Using AM05 in VASP, we look for the pressure that brings the density of states near the Fermi level of MgCu2SnS4 (P-3m1) to 0.457 states/eV per atom, within 0.007 states/eV per atom. The answer has to come from a fixed set of settings, because runs are possible only at 0, 2, 4 and 6 GPa.

We start with 0 GPa and obtain 0.574 states/eV per atom. Our first choice is the setting at one end of the range, and the result is too high. Only one side is left to search. We continue with 2 GPa, which gives 0.504 states/eV per atom. We fit a straight line to the last two runs and read off about 3.3 GPa. The run at 4 GPa, nearest to that, gives 0.461 states/eV per atom. This is within the tolerance, so the search stops here.

Here are all the runs from this section, in the order we carried them out.

```
pressure (GPa)  DOS within 0.2 eV of the Fermi level (states/eV per atom)
0                                                                   0.574
2                                                                   0.504
4                                                                   0.461
```